**Selecting one of the crystals of space group P-6m2 that contain hafnium by its density of states near the Fermi level**

Among 9 crystals of space group P-6m2 that contain hafnium, I searched for one whose density of states near the Fermi level equals 1.71 states/eV per atom to within 0.04 states/eV per atom, using r2SCAN calculations in VASP, one candidate at a time.

From earlier calculations, I have the following values of volume per atom for the candidates.

```
candidate  volume per atom (Å³)
HfPt4Ge                   16.29
HfNbC2                    11.77
HfTaN2                    11.03
MgHfInC                   17.89
Hf2NbMoN4                 10.90
Zr3Hf                     23.19
HfNb3                     19.30
Sc3Hf                     24.10
HfNbCN                    13.45
```

For crystals of space group P-6m2 that contain hafnium, earlier calculations show that the density of states near the Fermi level mostly rises with the volume per atom: a larger volume per atom usually comes with a higher density of states near the Fermi level. This guided my choice.

The density of states near the Fermi level of Hf2NbMoN4, the first candidate, is 0.40 states/eV per atom. The value is below the target. Moving to a larger volume per atom, I calculated Sc3Hf, whose volume per atom is 24.10 Å³, and found 1.73 states/eV per atom. The search therefore ends here, with this crystal as the one sought.